The question is which of 12 crystals that contain phosphorus has a maximum zone-centre phonon frequency without LO shift of 589.32 cm⁻¹, within 30.00 cm⁻¹. The maximum zone-centre phonon frequency without LO shift is calculated for one candidate at a time with PBEsol in VASP 6.6.1. Known values of the mean atomic mass for the candidates are as follows.

```
candidate           mean atomic mass (u)
Al2InP3 (I-4m2)                    43.62
NbPO5 (P4/nmm)                     29.12
GaBSbP3 (P3m1)                     49.20
LaPO4 (I4_1/amd)                   38.98
AlAgAs2P2 (C2)                     57.77
CsK2P (Heusler)                    60.52
BaPCl (Cc)                         67.92
BaSrPI (R3m)                       95.71
B7As2P3N2 (Imm2)                   24.75
MgAgP (P4/nmm)                     54.38
GaB2As2P (P3m1)                    45.36
BaLi4P2 (I4_1/amd)                 32.43
```

The selection relies on a trend found earlier for crystals that contain phosphorus: a higher mean atomic mass mostly accompanies a lower maximum zone-centre phonon frequency without LO shift.

The first calculation, for CsK2P, yields a maximum zone-centre phonon frequency without LO shift of 124.09 cm⁻¹. The value lies below the target. Choosing a lower mean atomic mass, the next candidate is BaLi4P2 at 32.43 u, giving 598.80 cm⁻¹. The crystal sought has thereby been found, after two runs in total.